### Search over thickness of a film with (0001) faces for a target minimum direct gap of In2O3 (R-3c)

The aim is to find the thickness of a film with (0001) faces at which In2O3 (R-3c) has a minimum direct gap of 1.198 eV to within 0.020 eV. Each run is a PBEsol calculation in Quantum ESPRESSO 7.5. The accessible settings are limited to 7.3, 9.7, 12.1 and 14.6 Å.

The search begins at 12.1 Å, with a result of 1.264 eV. The value is too high, but a single point gives no direction. At 7.3 Å the result is 1.598 eV.

Since the value moved away from the target, the search turns to the other side, at 14.6 Å, which gives 1.208 eV. The tolerance is met, and the search concludes.